# Finding the thickness of a hydrogen-capped film with (110) faces at which SiGe (zinc blende) reaches a target electron affinity

We want the thickness of a hydrogen-capped film with (110) faces at which SiGe (zinc blende) has an electron affinity of 2.832 eV, give or take 0.030 eV. To find it we run PBE0@PBE calculations with GPAW 26.7.0. All crystal structures had been relaxed with r2SCAN before these calculations were run. What we have to work with is a fixed set of settings, namely 3.9, 5.9, 7.8 and 9.8 Å.

Beginning at 5.9 Å, the result is 2.557 eV. That is too low, and from a single run we can't tell which way to move, so the second run goes at 7.8 Å. It gives 2.734 eV.

We're heading in the right direction, just not far enough yet. Going on to 9.8 Å gives 2.836 eV. That result is within the tolerance, and the search ends.

If you want the whole sequence at a glance, every run so far is in the table below, in the order it was made.

```
thickness (Å)  electron affinity (eV)
5.9                             2.557
7.8                             2.734
9.8                             2.836
```